Screening crystals with the cubic perovskite structure by elastic constant C11

The target is an elastic constant C11 of 48.4 GPa, with a tolerance of 4.0 GPa. We compute candidates from 10 crystals with the cubic perovskite structure one after the other, using MACE-MPA-0 in MACE 0.3.16.

We take the formation energy of each candidate from earlier calculations and collect it in the table below.

```
candidate  formation energy (eV/atom)
SrSiO3                         −2.873
CsGaCl3                        −1.481
SrPbO3                         −1.769
BaSiO3                         −2.581
SrSnO3                         −2.339
CaTiO3                         −3.231
YBO3                           −2.402
NbPbO3                         −2.069
SrGeO3                         −2.351
PbZrO3                         −2.539
```

Among crystals with the cubic perovskite structure, a higher formation energy has mostly gone together with a lower elastic constant C11 in earlier results, and the search makes use of this.

The search opens with PbZrO3. Its elastic constant C11 is 296.2 GPa.

Too high. Next comes CsGaCl3, with a higher formation energy of −1.481 eV/atom. We obtain 46.6 GPa.

This crystal is the one the search looks for, and the search ends after two runs.